Searching films with (100) faces for a wanted ionisation energy

The task: among 14 films with (100) faces, find one whose ionisation energy is 6.08 eV, within 0.10 eV. We run PBEsol in the unnamed plane-wave code for one crystal at a time.

Earlier calculations give the band gap of each candidate. Here they are.

| candidate | crystal structure | film | band gap (eV) |
|---|---|---|---|
| Pb3O4(100) | Pbam | 13.6 Å | 1.209 |
| Rb2SiI5Br(100) | I4mm | 7.9 Å | 0.693 |
| SiO2(100) | P4_12_12 | 10.1 Å | 2.360 |
| Mg9Zn4Sn2O15(100) | – | 13 Å, Sn at the surface | 0.719 |
| SiC(100) | C2/m | 14.9 Å | 0.302 |
| ZnAlNO(100) | Pca2_1 | 5.5 Å | 2.117 |
| NbGaO4(100) | I-4m2 | 3.8 Å | 3.932 |
| In5Sb2P3(100) | Imm2 | 8.6 Å | 1.035 |
| YTaO4(100) | P2_1 | 5.1 Å | 2.970 |
| Al2InAs2P(100) | I-4m2 | 8.1 Å | 0.935 |
| Ba2MgAs2(100) | Cmc2_1 | 4.5 Å | 1.053 |
| Al4GaSb5(100) | Imm2 | 8.7 Å | 0.632 |
| CdSO4(100) | Pmn2_1 | 9.8 Å | 2.938 |
| GaCuO2(100) | Pna2_1 | 5.3 Å | 0.461 |

Among films with (100) faces, a larger band gap mostly goes with a higher ionisation energy, according to earlier results. That helps us pick the next candidate.

Our first calculation is for Al4GaSb5(100). It gives 4.82 eV. We are below the target. So we look for a larger band gap. Pb3O4(100), at 1.209 eV, gives 6.05 eV. This is the crystal we were looking for.